# Finding the pressure that gives HfPbSO2 (P4/mmm) a chosen density

Our task is to find the pressure for which the density of HfPbSO2 (P4/mmm) comes to 8.66 g/cm³, allowing a deviation of 0.03 g/cm³. The calculations are done with PBE in VASP. Keep in mind that the search is limited to the settings 0, 2.5, 5, 7.5 and 10 GPa, because runs can only be carried out at these.

Our first calculation is at 7.5 GPa. The result is 8.98 g/cm³.

The result so far is too high. Since pressure raises the density, the next setting should lie on the side that corrects this, so we ran 2.5 GPa, which gave 8.65 g/cm³.

That is close enough to the target of 8.66 g/cm³, and no further runs were needed. In total the search took two runs.